We searched among 11 crystals that contain potassium for one with a formation energy of -0.894 eV/atom, within 0.080 eV/atom, calculating the formation energy with PBE in CP2K for one candidate at a time.

Earlier calculations provide the volume per atom for each candidate, and these values are collected in the following table.

```
candidate          structure  volume per atom (Å³)
KCrP2O7                   C2                  15.7
KScSn2O6                Amm2                  14.1
K2LaLuS4                C2/m                  27.3
K4NbVAg2S8              F222                  28.3
KNbO3       cubic perovskite                  13.1
KGeAsCl2               P-6m2                  30.3
K2NbSbO6               Fm-3m                  13.3
KLaTi2O6                Amm2                  12.4
K2MnTe2                 Ibam                  37.2
KYPt2As2                Pmm2                  22.5
KLiTa2O6                Pmm2                  12.7
```

Since earlier results for crystals that contain potassium show that a higher formation energy is mostly found where the volume per atom is larger, the search was directed accordingly.

1. We began with K2LaLuS4, for which the calculation yields -1.915 eV/atom.
2. The value falls short of the target, and we therefore selected K2MnTe2, whose volume per atom of 37.2 Å³ is larger. Its calculation gives -0.871 eV/atom.

This crystal is therefore the one sought, and the search ended after two runs.